Calculations with PBE, run in Quantum ESPRESSO 7.5, are used to find the share of Zn replaced by Mg that brings the band gap of ZnSiN2 (Pna2_1) to 3.247 eV, allowing 0.010 eV either way. The choice is limited, as the calculations can be carried out only at 0, 25, 50, 75 and 100 %.

The first run, at 0 %, gives 3.221 eV. The search began at an extreme setting, and the result came out too low. That leaves settings on one side only. Trying 50 % next gives 3.383 eV. With the target caught between the runs at 0 % and 50 %, the natural next step is 25 %, between the two, which yields 3.284 eV. The target of 3.247 eV falls in the gap between two neighbouring settings, 0 % and 25 %, and neither result is within the tolerance. The search therefore stops with 0 % as the closest, at 3.221 eV. Drawing a straight line between the two results suggests the target would be met at about 10 %.